For Si2GeSn (R3m), the biaxial strain in the (0001) plane giving a density of 4.42 g/cm³ (within 0.02 g/cm³) is determined by a series of PBEsol runs in VASP 6.6.1. No settings other than -3.6, -2.4, -1.2 and 0 % were considered in the runs.

Starting at 0 %, a value of 4.29 g/cm³ is obtained.

So far the value is too low. −1.2 % is tried next, since stretching a crystal usually lowers its density. It gives 4.37 g/cm³.

The target is estimated at about −1.9 % by a straight line through the last two points. A run at −2.4 %, the nearest available setting, gives 4.45 g/cm³.

No setting meets the target. The neighbouring settings −2.4 % and −1.2 % give results on either side of 4.42 g/cm³, but neither lies within the tolerance. The closer of the two is −2.4 %, with 4.45 g/cm³. Linear interpolation between them reaches the target at about −1.9 %.